# Selecting from crystals that contain aluminium by effective electron mass

This example searches 12 crystals that contain aluminium for an effective electron mass of 0.31 mₑ, within 0.01 mₑ. Using VASP 6.6.1 with PBEsol, we calculate the candidates one by one.

For each candidate, the band gap is known from earlier calculations:

```
candidate           band gap (eV)
AlGaO3 (P2_1)                3.31
Al3InSb3As (Cm)              0.32
La2TaAlO7 (Cmmm)             0.63
Li2AlGaTe4 (I-4)             1.66
Al3GaIn2SbAs5 (Cm)           0.49
Al4SbAs3 (Pmm2)              0.73
AlGaO3 (I4/mcm)              0.53
Al5GaSbAs3P2 (Cm)            0.85
Al2Cl3F3 (Fmmm)              2.19
LuAl2BiO6 (Fm-3m)            2.42
GaAlN2 (Pmc2_1)              2.98
AlB3P2N2 (R3m)               0.61
```

Since earlier results for crystals that contain aluminium show that a larger band gap mostly goes with a larger effective electron mass, we can use the band gap to guide the choice. The search starts with Al3InSb3As, which gives 0.08 mₑ. That is too low, so the next candidate should have a larger band gap: Al2Cl3F3, at 2.19 eV. It gives 0.37 mₑ. A straight line through the last two results puts the target at a band gap of about 1.80 eV. Of the remaining candidates, Li2AlGaTe4 comes nearest, with 1.66 eV, and gives 0.49 mₑ. The rule of thumb does not hold for Li2AlGaTe4, whose result lies further from the target. Clearly more than the band gap counts here, and we continue. Since the result is too high, the next candidate should have a smaller band gap. We choose Al3GaIn2SbAs5, with 0.49 eV, and obtain 0.05 mₑ. Joining the last two results with a straight line points to a band gap near 1.18 eV. The closest remaining candidate is Al5GaSbAs3P2, at 0.85 eV, which yields 0.31 mₑ. That is close enough to 0.31 mₑ, and the search ends with this crystal.